# Screening of crystals that contain tin for a given formation energy

We looked for a formation energy of -1.0385 eV/atom, within 0.0300 eV/atom, among 11 crystals that contain tin. One candidate at a time was calculated with PBE+D3(BJ) in GPAW.

The mean nearest-neighbour distance of each candidate is known from earlier calculations and is listed below.

```json
[
  {"candidate": "W3SnSe3S5 (P3m1)", "mean nearest-neighbour distance (Å)": 2.5025},
  {"candidate": "GeSnSe4 (C2/m)", "mean nearest-neighbour distance (Å)": 2.6217},
  {"candidate": "ZrSn4Se10 (P-3m1)", "mean nearest-neighbour distance (Å)": 2.7160},
  {"candidate": "ReSn3S8 (P-6m2)", "mean nearest-neighbour distance (Å)": 2.5523},
  {"candidate": "TaSnSe2S2 (Pm)", "mean nearest-neighbour distance (Å)": 2.5316},
  {"candidate": "Sn4Se3S5 (P3m1)", "mean nearest-neighbour distance (Å)": 2.6311},
  {"candidate": "SnCl4 (P2/c)", "mean nearest-neighbour distance (Å)": 2.4123},
  {"candidate": "SiSnS4 (P3m1)", "mean nearest-neighbour distance (Å)": 2.4505},
  {"candidate": "Sn4Se7S (P3m1)", "mean nearest-neighbour distance (Å)": 2.7859},
  {"candidate": "CdSnO2 (Pmm2)", "mean nearest-neighbour distance (Å)": 2.2091},
  {"candidate": "MoSnTe2Se2 (P-6m2)", "mean nearest-neighbour distance (Å)": 2.8936}
]
```

The search is guided by a trend seen in earlier results for crystals that contain tin. In these, a larger mean nearest-neighbour distance is mostly accompanied by a higher formation energy.

The first candidate was W3SnSe3S5, with a formation energy of -0.5764 eV/atom. The last result exceeded the target. We therefore moved to a smaller mean nearest-neighbour distance and calculated SnCl4 (2.4123 Å), obtaining -1.0521 eV/atom. It is therefore the crystal that was looked for. The search required two runs.